Using CP2K 2026.2 with optB88-vdW, we search for the pressure at which the effective electron mass of KNbO3 (R3m) equals 0.672 mₑ, allowing 0.009 mₑ. Runs can be performed at 0, 2, 4 and 6 GPa, but not at any intermediate setting.

At 0 GPa, the first result is 0.747 mₑ. A value that is too high at an end setting leaves only one direction open. Moving that way, we try 4 GPa next and find 0.614 mₑ. A linear estimate from the last two results points to about 2.3 GPa, so we run at 2 GPa and obtain 0.672 mₑ. That result meets the target of 0.672 mₑ within the tolerance, and we stop after three runs.